For TlSe (I4/mcm), the question is which share of Se replaced by S yields a density of 7.17 g/cm³ within 0.03 g/cm³. Calculations with PET-OMat-S, carried out in UPET, provide the answer. Calculations are available only at the following settings: 0, 25, 50, 75 and 100 %.

At 50 %, the initial run returns 7.41 g/cm³.

Being above the target, this result calls for a second run to fix the direction. At 0 %, the value is 7.74 g/cm³.

A linear estimate from the last two results places the target near 86 %. We therefore run at 75 %, the closest available setting, and obtain 7.24 g/cm³.

The last step went in the right direction but not far enough, so the next run goes further, to 100 %. It gives 7.08 g/cm³.

It is not possible to reach 7.17 g/cm³ within the tolerance with the available settings. The two neighbouring settings 75 % and 100 % give results on either side of it, the closer being 75 % at 7.24 g/cm³. Taking a straight line between them, the target would correspond to about 86 %.

The runs discussed so far are gathered below, arranged in the sequence in which they were performed.

| share replaced (%) | density (g/cm³) |
|---|---|
| 50 | 7.41 |
| 0 | 7.74 |
| 75 | 7.24 |
| 100 | 7.08 |